Aim: find the biaxial strain in the (001) plane at which the density of CuWO4 (P-1) reaches 7.11 g/cm³, within 0.01 g/cm³. Calculations with PET-OMat-S in UPET answer this. The choice of setting is limited to -1.2, 0, +1.2 and +2.4 %.

Run 1 is at 0 %. It gives 7.30 g/cm³. Result so far: too high. From physics, stretching a crystal usually lowers its density. The search therefore continues with +1.2 %, which gives 7.20 g/cm³. The last two runs define a straight line. It meets the target near +2.3 %. The closest setting is +2.4 %, which gives 7.11 g/cm³. The result is close enough to the target. No further run is needed.